Which of the crystals of four elements reaches the target net spin moment per atom

The target is a net spin moment per atom of 0.4 μB, within 0.1 μB, among 14 crystals of four elements. We evaluate the candidates singly with AM05 in SIESTA. We take the crystal structures as relaxed with PBEsol and do not relax them again. Each candidate already has a calculated density of states near the Fermi level, shown in the table.

```
candidate            DOS within 0.2 eV of the Fermi level (states/eV per atom)
BaSrRu2O6 (Imm2)                                                           0.8
MnCo3Pd2Pt2 (Pmmm)                                                         1.5
HfTaCrN3 (Imm2)                                                            0.4
La2ScFeO6 (P4/mmm)                                                         0.4
AlFe3Ni3Sb (Amm2)                                                          0.8
AlFeCu3Pd3 (P-4m2)                                                         0.6
MnCo2Ni4Pd (Pmm2)                                                          1.6
Li2FeCoO4 (P2/m)                                                           0.5
La2HfCoO6 (P4/mmm)                                                         0.2
MnGaNiRh (Pmmm)                                                            0.4
MnFeCo3Ni3 (P4mm)                                                          1.3
Ti3Co3SiGe2 (P-62m)                                                        0.8
MnFeCo3Pt3 (P4mm)                                                          1.1
MnFeCo3Pd3 (P4mm)                                                          1.0
```

Earlier results for crystals of four elements show that those with a higher density of states near the Fermi level mostly have a larger net spin moment per atom. This guides the choice of candidates.

For MnFeCo3Pt3, the first candidate, we obtain a net spin moment per atom of 1.4 μB. Too high. The next candidate, La2HfCoO6, has a lower density of states near the Fermi level (0.2 states/eV per atom) and yields 0.0 μB. A linear estimate from the last two results suggests a density of states near the Fermi level of about 0.5 states/eV per atom. Among those left, Li2FeCoO4 is closest with 0.5 states/eV per atom. Its result is 0.6 μB. The result exceeds the target. We therefore pick HfTaCrN3, whose density of states near the Fermi level is lower at 0.4 states/eV per atom, and obtain 0.3 μB. This crystal is the one the search looks for, so it ends here.